# Crystals that contain tin with a given density

This entry searches 10 crystals that contain tin for a density of 14.0 g/cm³ within 0.2 g/cm³. Each candidate is calculated in turn with TPSS in VASP.

Known values of mean atomic mass for all candidates:

```
candidate            mean atomic mass (u)
SiSn (R-3m)                            73
In2AuSn2 (I4mm)                       133
NiAu2Sn (Heusler)                     143
YMn6Ge4Sn2 (P-6m2)                     73
InSnTe2 (P4/mmm)                      122
Sr3Zr2SnO9 (P4/mmm)                    47
GeSn (wurtzite)                        96
Sn2TeSe (R-3m)                        111
Si3GeSnC3 (P3m1)                       39
Ge2Sn3 (P4/mbm)                       100
```

In earlier results for crystals that contain tin, those whose mean atomic mass is higher mostly have a higher density. The selection follows this rule, restricted to crystals that contain tin. Sn2TeSe comes first and gives 6.2 g/cm³. Too low: the search moves to a higher mean atomic mass, choosing NiAu2Sn (143 u). The result is 14.1 g/cm³. This matches the target of 14.0 g/cm³ within the tolerance, so the crystal is the one looked for.